# Finding a crystal with a given band gap among crystals of space group Cm that contain selenium

This section searches 13 crystals of space group Cm that contain selenium for one with a band gap of 0.88 eV, to within 0.07 eV. Candidates are calculated one at a time with r2SCAN in the unnamed plane-wave code. Structural relaxation had been carried out with PBE before the properties were calculated. The mean atomic mass of every candidate is already known and is listed in the following table.

\begin{tabular}{lr}
\hline
candidate & mean atomic mass (u) \\
\hline
Cd5Se2S3 & 82 \\
ZnCd4Hg3Se8 & 109 \\
Bi2Sb2Te5Se & 138 \\
Cd7HgSe2S6 & 84 \\
Zn7HgSe2S6 & 63 \\
Ta3Se3S & 116 \\
MgZn3Cd2Hg2Se8 & 92 \\
Ta3SeS3 & 103 \\
Zn4Te2SeS & 78 \\
Zn3Cd4HgSe8 & 92 \\
Mg7HgSe2S6 & 45 \\
In8TeSeS6 & 82 \\
Ta3Se2S2 & 109 \\
\hline
\end{tabular}

Earlier results suggest a useful rule for crystals of space group Cm that contain selenium: where the mean atomic mass is higher, the band gap is mostly smaller. The search followed this rule in choosing candidates.

1. Starting with Mg7HgSe2S6, the calculated band gap is 2.27 eV.
2. Since the result lies above the target, the next candidate should have a higher mean atomic mass. This is MgZn3Cd2Hg2Se8, with 92 u, and its calculation gives 0.86 eV.

This crystal is therefore the one that was sought, found after two runs.